Aim: find the number of layers at which the electron affinity of CdCl2 (R-3m) reaches 4.43 eV, within 0.02 eV. Calculations with PBEsol+D3(BJ) in Quantum ESPRESSO answer this. The crystal structures were relaxed beforehand with PBE+D3(BJ), a different method. The available settings are 1, 2, 3 and 5 layers. No other setting can be run.

Run 1 is at 2 layers. It gives 4.35 eV.
The value so far is too low. A second run follows at 5 layers, to see which way to go. Result: 4.51 eV.
The target falls between the runs at 2 layers and 5 layers. The run at 3 layers lies between them. It gives 4.44 eV.
This is within the tolerance. The search ends.